**Crystals of space group R-3c screened for a target quasiparticle mass enhancement**

We look for a crystal with a quasiparticle mass enhancement of 1.18, within 0.02, among 10 crystals of space group R-3c. Candidates are calculated one at a time with PBEsol+DMFT, using w2dynamics 1.1.5 on the bands of Quantum ESPRESSO 7.5. The structures used here come from an earlier relaxation with r2SCAN. The calculations assume a paramagnet at 600 K. The following table gives the maximum lasting d-shell moment of the candidates, based on earlier calculations.

```
candidate	max. lasting moment of a d shell (μB)
NiBiO3	0.6
SrNbO3	0.2
Ni2CuSn3	0.1
TiBiO3	0.3
LaCuO3	0.1
Fe2S3	0.3
Ni3C	0.1
Mo2O3	0.0
Pd3C	0.0
Fe2Se3	0.6
```

Among crystals of space group R-3c, a larger maximum lasting d-shell moment has mostly gone together with a larger quasiparticle mass enhancement in earlier results, and the search uses this to choose the next candidate. A first calculation for Fe2S3 gives a quasiparticle mass enhancement of 1.44. The result is above the target. We therefore move to a crystal with a smaller maximum lasting d-shell moment, namely Ni2CuSn3 (0.1 μB), which gives 1.17. This is the crystal the search was looking for.